The target is a change in volume per atom of −1.069 %, within 0.200 %. There are 13 phosphorus-doped crystals to choose from. Candidates are calculated one by one, using r2SCAN+D3(BJ)-ATM in the unnamed plane-wave code. Earlier calculations give the distance to the site's neighbours of each candidate. The table lists them.

| candidate | crystal structure | defect | mean distance to neighbours (Å) |
|---|---|---|---|
| AlN | zinc blende | P-doped, cell of 54 atoms | 2.16 |
| Mg3Nb6O11 | P-3m1 | P-doped, cell of 40 atoms | 2.42 |
| Ba3SnO | Pm-3m | P-doped, cell of 35 atoms | 3.80 |
| CsCuC2 | P4_2/mmc | P-doped, cell of 32 atoms | 1.63 |
| BaRuO3 | P6_3/mmc | P-doped, cell of 30 atoms | 2.06 |
| GaAgSe2 | I-42d | P-doped, cell of 32 atoms | 2.36 |
| LaCO | C2/m | P-doped, cell of 24 atoms | 1.62 |
| Zn6TeSe3S2 | P2 | P-doped, cell of 24 atoms | 2.34 |
| ZnGeO3 | R3c | P-doped, cell of 40 atoms | 2.19 |
| Sb2TeSe2 | R3m | P-doped, cell of 35 atoms | 2.86 |
| MoSe2 | R3m | P-doped, −0.75% biaxial strain in the (0001) plane, cell of 36 atoms | 2.40 |
| WMo3SeS7 | P3m1 | P-doped, cell of 48 atoms | 2.41 |
| WMo2Si6 | C222 | P-doped, cell of 36 atoms | 2.61 |

The choice is guided by earlier results. In phosphorus-doped crystals, the distance to the site's neighbours and the change in volume per atom mostly move in opposite directions. A larger distance to the site's neighbours points to a smaller change in volume per atom. First comes P-doped Mg3Nb6O11. Its result is 2.949 %. Too high. The next candidate needs a larger distance to the site's neighbours. That is P-doped Sb2TeSe2, at 2.86 Å. Its result is −1.203 %. The search ends here. This crystal is the one sought.